Selecting a crystal by mean nearest-neighbour distance from crystals of three elements

Among 15 crystals of three elements, one with a mean nearest-neighbour distance of 2.395 Å, within 0.040 Å, was sought by calculating candidates in sequence with MACE and MACE-MPA-0.

The following table gives the known mean atomic mass for every candidate.

```
candidate  structure  mean atomic mass (u)
NbGaP          P-62m                 64.53
Zr2FeB2       P4/mbm                 51.98
AlRhRu          P3m1                 76.99
Al4AsP3          R3m                 34.47
CaZnO2      I4_1/amd                 34.36
GaBSb2          P3m1                 81.01
LiBC        P6_3/mmc                  9.92
Zr2InN3         Immm                 56.55
Co5AgPd       P2_1/m                 72.71
Al5Ga3Au4      P-42m                 94.33
ZrSi4C5          R3m                 26.36
Li2LaGa      Heusler                 55.63
NaLi2Pb      Heusler                 61.02
In3Cu3Sb2       Pmm2                 97.33
GaIn6P7          R3m                 69.68
```

Earlier results show a tendency among crystals of three elements: a higher mean atomic mass mostly goes with a larger mean nearest-neighbour distance. This served as a guide for the choice.

1. I began with In3Cu3Sb2, which gave 2.681 Å.
2. As the result was above the target, the next candidate needed a lower mean atomic mass. AlRhRu, with 76.99 u, gave 2.579 Å.
3. From the last two results, a linear estimate pointed to a mean atomic mass of about 40.30 u. Among the remaining candidates, Al4AsP3 was closest, with 34.47 u, and its result was 2.387 Å.

That places the crystal within the tolerance, and the search among the candidates ended there.